The target is a maximum zone-centre phonon frequency without LO shift of 221 cm⁻¹, with a tolerance of 20 cm⁻¹. We compute candidates from 13 crystals of space group I4/mmm that contain molybdenum one after the other, using r2SCAN in the unnamed plane-wave code.

Before the search starts, we list the volume per atom of each candidate from earlier calculations.

```
candidate  volume per atom (Å³)
Pt2Mo                      15.5
Ta2Mo3                     16.4
Ti2MoN3                     9.7
Al2Mo                      15.2
NbMo2                      16.4
Al3Mo                      14.9
Ti2MoCN2                    9.8
RuMo2                      15.1
MoSn2                      19.4
W2Mo                       15.8
W2Mo3                      15.7
MoSi2                      13.4
Pd3Mo                      14.8
```

Among crystals of space group I4/mmm that contain molybdenum, a larger volume per atom has mostly gone together with a lower maximum zone-centre phonon frequency without LO shift in earlier results, and the search makes use of this.

The first candidate is W2Mo3, and its maximum zone-centre phonon frequency without LO shift comes out as 249 cm⁻¹. The result lies above the target. We move to a larger volume per atom and choose NbMo2 (16.4 Å³), which yields 266 cm⁻¹. Against the rule of thumb, NbMo2 takes us further from the target, so the volume per atom alone does not decide. The search goes on. Since the result is too high, we go to a larger volume per atom: MoSn2, at 19.4 Å³, gives 219 cm⁻¹. This crystal matches the target of 221 cm⁻¹, and the search stops after three runs.